Which of 11 crystals of space group F-43m has an elastic constant C12 of 195.7 GPa, within 5.0 GPa? The elastic constant C12 is calculated with r2SCAN in the unnamed code, one candidate at a time.

The table lists the formation energy of each candidate from earlier calculations.

```
candidate,formation energy (eV/atom)
Li2GaPt,-0.69
NbMnAlCo,-0.27
TiMnRhGe,-0.54
TiSiO4,-3.09
TiAlWMo,-0.16
LiAlCo4Se8,-0.56
TiAlIrW,-0.39
NbNiWMo,0.13
TiNiWMo,-0.03
TaNbRuW,-0.13
TaRuWMo,-0.12
```

Earlier results for crystals of space group F-43m show that those with a higher formation energy mostly have a higher elastic constant C12. This trend guided the choice of candidates.

The first candidate is TiMnRhGe, with an elastic constant C12 of 145.2 GPa. This is too low, so a crystal with a higher formation energy is next: NbNiWMo, at 0.13 eV/atom. It gives 223.3 GPa. A straight line through the last two points suggests a formation energy of about −0.11 eV/atom, so TaRuWMo, with −0.12 eV/atom, is next. It gives 192.7 GPa. This is the crystal that was looked for, and the search ends.